## Finding the biaxial strain in the (0001) plane that gives ZrTe2 (CdI2 type) a chosen Fermi velocity

Our task is to find the biaxial strain in the (0001) plane at which ZrTe2 (CdI2 type) has a Fermi velocity of 5.883 ×10⁵ m/s, within 0.050 ×10⁵ m/s. Calculations with LDA, run in SIESTA, will answer it. The choice is restricted to -2, -1, 0, +1 and +2 %, since these are the only settings at which a run can be made.

The first run, at 0 %, gives 5.361 ×10⁵ m/s.

Too low, then. One point says nothing about direction, so we add a run at -1 % and obtain 5.623 ×10⁵ m/s.

Drawing a straight line through the last two results, we expect the target at roughly -2.0 %. We run at -2 %, the closest available setting, and obtain 5.857 ×10⁵ m/s.

This meets the tolerance, and no further runs are needed.